# Pressure as a control parameter for the lattice parameter a of MnFeNi3Pd3 (Pmmm)

The question addressed here is at which pressure the lattice parameter a of MnFeNi3Pd3 (Pmmm) reaches 3.632 Å, within 0.001 Å. It is answered by PBEsol calculations in the unnamed code. The set of settings at which runs are possible is limited to 0, 1.5, 3 and 4.5 GPa.

At 0 GPa, the first calculation yields 3.659 Å. The current value is too high. It is known that pressure usually shortens the lattice parameters. The search therefore moves to 3 GPa, which yields 3.641 Å.

The straight line through the two most recent results meets the target at roughly 4.5 GPa. At 4.5 GPa, the nearest setting that can be used, the calculation gives 3.632 Å. The target, 3.632 Å, is thus reached within the tolerance after three runs.